# Search over pressure for a given density of Au4NF (P-43m)

This part of the data set records a search for the pressure that brings the density of Au4NF (P-43m) to 12.581 g/cm³, to within 0.060 g/cm³, using calculations with PBE+D3 in VASP. Calculations in this data set can be run only at 0, 2.5, 5 and 10 GPa, and no intermediate settings are available.

The first run, at 0 GPa, gives 11.900 g/cm³. The value so far was too low, and since pressure raises the density, the search moved to 2.5 GPa, which gave 12.248 g/cm³.

According to a linear estimate based on the last two runs, the target is reached at about 4.9 GPa. The nearest available setting is 5 GPa, where the result is 12.563 g/cm³. This meets the target of 12.581 g/cm³ within the tolerance, and the search stopped after three runs in total.